The goal is a crystal with a band gap of 1.63 eV. A deviation of up to 0.04 eV is accepted. There are 9 crystals that contain phosphorus to choose from. We calculate them one by one with PBE+D3(BJ) in SIESTA 5.4.2.

The following table lists the mean nearest-neighbour distance of the candidates. All values come from earlier calculations.

| candidate | mean nearest-neighbour distance (Å) |
|---|---|
| MgCd2AsP (P3m1) | 2.6978 |
| K4AgAuP2 (C2/m) | 2.8614 |
| In8As3P5 (Pm) | 2.5825 |
| AlGa3P4 (P-43m) | 2.3664 |
| Al5Ga3SbP7 (Cm) | 2.3839 |
| AlIn3As3P (P3m1) | 2.5422 |
| Ga2AsP (P-4m2) | 2.4072 |
| Cd2PI (R3m) | 2.6092 |
| AlGa3As2P2 (Cm) | 2.3960 |

For crystals that contain phosphorus, a larger mean nearest-neighbour distance mostly goes with a smaller band gap. The search uses this trend to pick candidates.

In8As3P5 is calculated first. It gives 0.25 eV. This is too low. So a crystal with a smaller mean nearest-neighbour distance is next: AlGa3P4, with a mean nearest-neighbour distance of 2.3664 Å. It gives 1.64 eV. This is the crystal that was looked for. The search took two runs.